## Adjusting the biaxial strain in the (001) plane to reach a wanted elastic constant C13 in BeSO4 (I-4)

The task is to find the biaxial strain in the (001) plane that brings the elastic constant C13 of BeSO4 (I-4) to 30.1 GPa, within 0.4 GPa. Each run is a calculation with PBEsol in Quantum ESPRESSO. The calculations are limited to the settings -2.4, -1.2, 0, +1.2 and +2.4 %.

At 0 %, the calculation gives 25.6 GPa.

The value falls short of the target. We do not yet know the direction of change, so a second run is made at +2.4 %. The result is 21.9 GPa.

The linear estimate is -2.9 %. Of the available settings, -2.4 % is nearest. It yields 30.0 GPa.

This lies within the tolerance, so we are done.

Here are all the runs in a single table. The rows follow the sequence of the work.

```
strain (%)  C13 (GPa)
0                25.6
2.4              21.9
-2.4             30.0
```